**Crystals that contain aluminium screened by bulk modulus**

Here we search 9 crystals that contain aluminium for a bulk modulus of 241.45 GPa. The tolerance is 5.00 GPa. We calculate one candidate after the other with SevenNet-l3i5 in SevenNet. First, the formation energy of every candidate. Earlier calculations give these values:

\begin{tabular}{lrr}
\hline
candidate & structure & formation energy (eV/atom) \\
\hline
YScAl4 & Pmma & -0.525 \\
AlIrO4 & I4\_1md & -1.646 \\
Al3CoNiPt & P4mm & -0.757 \\
AlGa4InAs6 & P3m1 & -0.332 \\
ScZn2Al2InO8 & Pm & -2.380 \\
AlGa2BAs2N2 & Pm & -0.189 \\
MgAl2Se4 & spinel & -0.953 \\
Al5In & C2/m & 0.088 \\
Al3GaSe6 & R-3 & -0.677 \\
\hline
\end{tabular}

Earlier results for crystals that contain aluminium link the two properties the opposite way: a higher formation energy mostly comes with a lower bulk modulus. This holds for crystals that contain aluminium, and we use it to guide the choice.

First up is Al5In, with a bulk modulus of 58.91 GPa. Too low. The next candidate should have a lower formation energy. We choose AlIrO4, whose formation energy is -1.646 eV/atom, and get 241.22 GPa. So the search ends here, after two runs. This is the crystal we wanted.